This section finds the biaxial strain in the (0001) plane that gives Ni3S2 (R32) an in-plane stress of −3.124 GPa, within 0.600 GPa. All runs used MACE-MPA-0 as implemented in MACE 0.3.16. Only -3, -1.5, +1.5 and +3 % are available as settings for the runs.

Starting at −3 %, we obtain −7.398 GPa. The current result is too low. Because more stretching needs more tensile stress, the search moved to +1.5 %, which gave 2.988 GPa. From a straight line through the last two results, the target lies at about −1.1 %. At −1.5 %, the closest setting, the value is −3.384 GPa. This lies within the tolerance, which ends the search after three runs.